Target for MoTe2 (single layer): an electron affinity of 4.2 eV, within 0.1 eV. I change the biaxial strain in its plane and calculate each setting with LDA in VASP. Runs are possible at 0, +1, +2 and +4 % and at no other setting.

The first run, at +4 %, gives 4.4 eV. My starting point was already at the end of the range, and the result there was too high. That leaves only one direction to go, so the next run was +2 %, which gave 4.2 eV. Good enough: the result is within tolerance, and I made two runs in total.